One at a time, 8 crystals of space group Cmc2_1 are calculated with SCAN in VASP until one gives a minimum direct gap of 2.39 eV within 0.05 eV. The structures used here come from relaxations with rev-vdW-DF2.

Known values of mean atomic mass for all candidates are given in the following table.

| candidate | mean atomic mass (u) |
|---|---|
| GeSnSe2 | 87 |
| IF3 | 46 |
| GeSnS2 | 64 |
| BrF3 | 34 |
| ZnGeO2 | 43 |
| GePbO2 | 78 |
| ClF3 | 23 |
| GeSnO2 | 56 |

The choice of candidates relies on a trend from earlier results for crystals of space group Cmc2_1: a higher mean atomic mass mostly goes with a smaller minimum direct gap. We begin with GePbO2, obtaining 2.01 eV. Since the value is too low, GeSnS2 is tried next, having a lower mean atomic mass of 64 u. It yields 1.22 eV. Against expectation, GeSnS2 moves the result away from the target, so more than mean atomic mass is at work. The search proceeds. A lower mean atomic mass is needed, and BrF3 (34 u) is calculated next, returning 2.55 eV. Linear estimation from the latest pair suggests a mean atomic mass near 38 u, so ZnGeO2 (43 u) is next, yielding 2.37 eV. This identifies the crystal sought, which concludes the search.